The question is which biaxial strain in the (0001) plane brings the density of ZnHgSe2 (P3m1) to 6.450 g/cm³, within 0.010 g/cm³. Calculations with PBE in Quantum ESPRESSO answer it. The available settings are -0.8, 0, +0.8 and +1.6 %. No others can be run.

Starting at 0 % yields 6.517 g/cm³.

So far the result is too high. Since stretching a crystal usually lowers its density, the next setting is +1.6 %. It gave 6.384 g/cm³.

A straight line through the last two runs reaches the target near +0.81 %. The nearest available setting is +0.8 %. It gives 6.452 g/cm³.

The search is done. The setting +0.8 % gives 6.452 g/cm³, which meets the target.